Search among crystals of three elements for a chosen band gap

Among 9 crystals of three elements, one is sought whose band gap lies within 0.100 eV of 5.573 eV. Candidates are calculated one after the other, using r2SCAN+D3(BJ) in GPAW 26.7.0. Before these calculations, each structure had been relaxed with r2SCAN.

The mean atomic mass is available for all candidates before the search. The list follows.

```
candidate          mean atomic mass (u)
AlCuSe2 (R3m)                     62.12
GaAlAs2 (P-3m1)                   61.64
NaSbS2 (P4/mmm)                   52.22
GaInS3 (P6_3/mmc)                 56.14
Si3GeO8 (Fmm2)                    23.74
Ga2CdS4 (Ama2)                    54.30
GaAl3As4 (Amm2)                   56.29
Cd2TeSe (Cm)                     107.85
AlAgS2 (I-42d)                    49.74
```

For crystals of three elements, the band gap mostly falls as the mean atomic mass rises. Earlier results show this. The choice of the next candidate follows it.

Starting with AlAgS2 gives 2.479 eV. Too low. Si3GeO8 is chosen next for its lower mean atomic mass of 23.74 u. The result is 5.559 eV. This crystal is the one sought. The search ends.